We now seek, among 11 crystals that contain bismuth, a crystal with a formation energy of -1.504 eV/atom, allowing 0.090 eV/atom. The formation energy is obtained with r2SCAN in VASP for one candidate after another. The mean atomic mass is already known for all candidates. It is listed in the following table.

```
candidate        structure  mean atomic mass (u)
AgSnBi                R-3m                   145
AlBiO3            P6_3/mmc                    57
NbBiTe4             P2_1/m                   135
La3BiCl4O4            I4mm                    69
NiBiO3                Imma                    63
RuBiO3                 R3m                    72
LaAg2BiSe2O2          P4mm                    94
In4BiSbP2               Pm                   106
MgAgBi        half-Heusler                   114
AlIn2Bi2P            I-4m2                   118
GaBi                  R-3m                   139
```

In earlier results for crystals that contain bismuth, the crystals whose mean atomic mass is higher mostly have a formation energy that is higher. This trend guides the choice.

The first candidate is La3BiCl4O4, whose formation energy comes out as -3.028 eV/atom.

Since the value is too low, the next candidate is MgAgBi, with a higher mean atomic mass of 114 u. Its result is -0.141 eV/atom.

A linear estimate from the last two results places the target near a mean atomic mass of 93 u. The closest candidate left is LaAg2BiSe2O2, with 94 u. It yields -1.479 eV/atom.

Its result lies within the tolerance of the target, so this is the crystal sought, found after three runs.